Selecting from crystals that contain niobium by elastic constant C44

Among 13 crystals that contain niobium, one with an elastic constant C44 of 20.2 GPa, within 5.0 GPa, is sought. Candidates are calculated one at a time with SevenNet-0 in SevenNet. Earlier calculations supply the following values of volume per atom:

```
candidate	structure	volume per atom (Å³)
NbGa10Mo	R-3	16.50
NbW2CN2	P3m1	10.77
NbAl2Ru	I-4m2	15.52
Ta2NbCN2	P3m1	11.29
Nb2C	CdI2 type	14.32
TiNbCrN3	P3m1	9.88
TiNb3N4	P-6m2	10.85
Ti2Nb2Co5Ni	P4/mmm	13.26
ZrNbO4	P-4m2	11.41
TiNb2Co8W	P3m1	12.47
TiNb2C3	P-3m1	11.04
Ta4NbVN6	P-6	11.37
TaNbN2	P-62m	11.02
```

For crystals that contain niobium, earlier results link a larger volume per atom to lower values of elastic constant C44 in most cases, which guides the choice of candidate. The first result, for Ta4NbVN6, is 86.1 GPa. This is above the target. A candidate with a larger volume per atom should help, and Nb2C has one, at 14.32 Å³. Its result is 39.3 GPa. Through the last two results, a straight line meets the target near a volume per atom of 15.52 Å³. NbAl2Ru, with 15.52 Å³, is closest of those left and gives 28.9 GPa. The value is too high, so NbGa10Mo is tried next for its larger volume per atom of 16.50 Å³. It gives 17.6 GPa. The search therefore ends here with the crystal sought.